The question was which of 15 films with (11-20) faces had a surface energy of 0.371 J/m², within 0.080 J/m². We calculated the surface energy one candidate at a time, with PBE in VASP. The table shows the mean nearest-neighbour distance of the candidates, as found in earlier calculations.

| candidate | crystal structure | film | mean nearest-neighbour distance (Å) |
|---|---|---|---|
| Cd5Se4S(11-20) | R3m | 6.5 Å | 2.60 |
| Al3GaSb3As(11-20) | R3m | 8.6 Å | 2.60 |
| Li2ZnCdP2(11-20) | R3m | 8.4 Å | 2.48 |
| Cd2TeS(11-20) | R3m | 8.9 Å | 2.60 |
| PtTeSe(11-20) | P3m1 | 7.8 Å | 2.54 |
| FePd(11-20) | R-3m | 9.5 Å | 2.57 |
| NiAs(11-20) | NiAs type | 9.1 Å | 2.36 |
| CrN(11-20) | WC type | 9.4 Å | 1.97 |
| Al2AsP(11-20) | P3m1 | 7.9 Å | 2.37 |
| Zr2Pt2SiGe(11-20) | R3m | 6.5 Å | 2.57 |
| ScAgS2(11-20) | R3m | 3.8 Å | 2.45 |
| AlBN2(11-20) | R3m | 8.6 Å | 1.60 |
| LiCoO2(11-20) | P6_3mc | 7.1 Å | 1.89 |
| AlCoCu(11-20) | P3m1 | 4.0 Å | 2.42 |
| Si3SnC4(11-20) | R3m | 4.8 Å | 1.86 |

We relied on a trend seen in films with (11-20) faces. Where the mean nearest-neighbour distance was larger, the surface energy was mostly lower. The next candidate was picked on that basis. We started with Zr2Pt2SiGe(11-20). It gave 1.907 J/m². The result was above the target. We chose Cd5Se4S(11-20), whose mean nearest-neighbour distance was larger at 2.60 Å. It gave 0.301 J/m². That was within the tolerance, so this crystal was the one sought. No more crystals were tried.